For Ni3PdSi2Ge2 (Pm), the biaxial strain in the (100) plane is to be found at which the volume per atom comes to 13.10 Å³, with a tolerance of 0.02 Å³. The runs are done with LDA in SIESTA 5.4.2. Runs may be carried out at 0, +0.8, +1.6 and +2.4 %, and at no other settings.

At +0.8 %, a value of 13.05 Å³ is found in the first run. Because stretching a crystal usually gives it more volume, a value that is too low indicates on which side the next setting should lie. The setting +1.6 % was taken and yielded 13.16 Å³. The search ends without a setting inside the tolerance. Of the two neighbouring settings +0.8 % and +1.6 %, whose results enclose the target of 13.10 Å³, the closer one is +0.8 %, at 13.05 Å³. Linear interpolation between them places 13.10 Å³ at about +1.16 %.